Which pressure gives AlBSbN (P3m1) a density of 5.02 g/cm³, within 0.02 g/cm³, is determined here by calculations with rev-vdW-DF2 in VASP. Runs could be performed at 0, 2, 4 and 6 GPa and at no other settings.

The search begins at 0 GPa, which gives 4.79 g/cm³. The value so far was too low. Since pressure raises the density, the next run moved to 4 GPa, which gave 5.01 g/cm³. The result falls within the tolerance, which concluded the search.